The question here is at which biaxial strain in the (001) plane the volume per atom of YCrO4 (I4_1/a) comes to 12.09 Å³, to within 0.03 Å³. Calculations with PET-OMat-S in UPET are used to find it. We are restricted here to a fixed set of settings, namely -2, -1, 0, +1 and +2 %.

The first run, at −1 %, gives 11.95 Å³. We know that stretching a crystal usually gives it more volume. With the current value too low, this points to +1 % as the next setting, and the run there gives 12.21 Å³.

A linear estimate from the last two runs points to about +0.1 %. The nearest setting we can use is 0 %, and it gives 12.08 Å³. This is within the tolerance, so the search ends here.